Here is the search for a band gap of 3.927 eV, within 0.050 eV, among 9 crystals that contain zinc. The band gap was calculated for one candidate at a time, with PBEsol in the unnamed plane-wave code.

The table below gives the formation energy for each candidate, taken from earlier calculations.

```
candidate,structure,formation energy (eV/atom)
ZnMoN2,P-6m2,-0.097
ZrZnO3,R-3,-2.572
MgZnAg,Cmcm,0.000
ZnCd5Te4Se2,P3m1,-0.426
MgZn2Cd2Te5,R3m,-0.457
Zn3AlInO6,R3m,-1.865
ZnCd3As8,C222,-0.045
Zn5PbTe5Se,P3m1,-0.355
Mg2Zn3O5,R3m,-1.931
```

Earlier results for crystals that contain zinc show that those with a higher formation energy mostly have a smaller band gap, and I used that to guide the choice.

The first candidate was Mg2Zn3O5, with a band gap of 1.216 eV.

That is too low, so the next candidate had a lower formation energy: ZrZnO3, at −2.572 eV/atom. It gave 3.955 eV.

This crystal fits the target, so no further candidates needed checking.